Mean nearest-neighbour distance of NiPdPtRu (Pmmm) as a function of shear strain between [001] and [010], and where it meets the target

The question here is at which shear strain between [001] and [010] the mean nearest-neighbour distance of NiPdPtRu (Pmmm) reaches 2.663 Å, within 0.003 Å. I answered it with PW91 calculations in GPAW 26.7.0. Keep in mind that we can run it at 0, +1.5, +3 and +4.5 %, and at no other setting.

Starting at 0 %, the result was 2.701 Å. Next comes +3 %, with a result of 2.665 Å. The reason for this choice is that the first run, at an end of the available settings, gave a value that was too high, which leaves only one side open. That meets the target within the tolerance, so there was no need to go further. In all, the search used two runs.